Which of these 14 crystals that contain magnesium reaches a band gap of 4.709 eV, to within 0.100 eV? To find out, we run PBE0@PBE calculations in GPAW 26.7.0, one crystal after another. The geometries going into these calculations come from a prior relaxation with rev-vdW-DF2. For every candidate the mean atomic mass is known in advance, as shown here.

```
candidate  structure  mean atomic mass (u)
MgSnO2          P4mm                 43.75
MgPbS2           R3m                 73.91
MgSnS2         P-6m2                 51.78
MgSnO2            Cm                 43.75
MgB2H8         P-3m1                  4.91
Mg2GeSnO4         Cm                 37.99
MgIn2H8        P-3m1                 23.82
Mg3GeO4           Cm                 26.19
MgPb3O4         I4mm                 88.74
MgSnSeS        P-6m2                 63.51
MgGeO2        Cmc2_1                 32.23
MgSn2O3       P4/nmm                 51.62
MgSn3O4         P4mm                 55.55
MgSn3O4         I4mm                 55.55
```

The search draws on a trend seen in earlier results for crystals that contain magnesium: a higher mean atomic mass mostly comes with a smaller band gap.

1. For Mg2GeSnO4, the first candidate, we get 3.558 eV.
2. That is too low, so we move to a crystal with a lower mean atomic mass: MgIn2H8, at 23.82 u. It gives 4.752 eV.

The result lies within the tolerance, which makes this crystal the answer.